### Thickness of a film with (11-20) faces required for a given surface energy of Nb2MoCN2 (P-6m2)

For Nb2MoCN2 (P-6m2), the thickness of a film with (11-20) faces is varied until the surface energy equals 2.570 J/m² within 0.002 J/m². Each run uses PBE in VASP. Runs are possible only at the following settings: 4.4, 5.9, 7.4 and 8.9 Å.

A first calculation at 5.9 Å gives 2.575 J/m². Too high. A second run at 8.9 Å is needed to see which way the value moves. It gives 2.523 J/m². With the target bracketed by 5.9 Å and 8.9 Å, the setting 7.4 Å is tried next and gives 2.570 J/m². This meets the target of 2.570 J/m²: at 7.4 Å the value is 2.570 J/m². The search took three runs.